**Which pressure gives CdPbSe2 (P4mm) the wanted Fermi velocity**

I want the pressure at which CdPbSe2 (P4mm) has a Fermi velocity of 5.065 ×10⁵ m/s, to within 0.070 ×10⁵ m/s. To find it, I run rVV10 calculations in the unnamed code. Only the following settings can be computed: 0, 1, 2 and 4 GPa.

I start at 4 GPa, which gives 3.822 ×10⁵ m/s. Starting from the extreme setting gave a value that is too low, so I move inward to 2 GPa. The result is 4.779 ×10⁵ m/s. A linear estimate from the last two runs puts the target at about 1.4 GPa. I use the nearest setting, 1 GPa, and obtain 5.040 ×10⁵ m/s. I am now within the tolerance of the target and stop after three runs.

All runs from the steps above are listed below in the order I made them.

| pressure (GPa) | mean Fermi velocity (×10⁵ m/s) |
|---|---|
| 4 | 3.822 |
| 2 | 4.779 |
| 1 | 5.040 |